Using SIESTA with PBEsol, we change the biaxial strain in the (0001) plane for Au3Pt2 (R-3m) until its strain normal to the plane lies within 0.2 % of -1.0 %. No setting other than -2, -1, +1 and +2 % can be run.

A first calculation at +2 % yields -2.1 %.

The current result is too low. Because a crystal that is stretched in a plane usually gets thinner across it, the step goes to +1 %. It gives -1.1 %. The result is close enough to -1.0 %, and the search ends here.